At which strain along [110] under uniaxial stress does the volume per atom of GaSb (I-4m2) come to 21.892 Å³, within 0.010 Å³? Calculations with LDA in GPAW answer this. Only the settings -2.25, -1.5, -0.75 and 0 % are available for this search.

At 0 %, the first calculation gives 22.153 Å³. The current value is too high. It is known that stretching a crystal usually gives it more volume. This points the search to -0.75 %, and the run there gives 22.059 Å³. By a linear estimate from the last two runs, the target lies at about -2.08 %. At the nearest setting, -2.25 %, the result is 21.897 Å³. With this result inside the tolerance, the search concludes after three runs.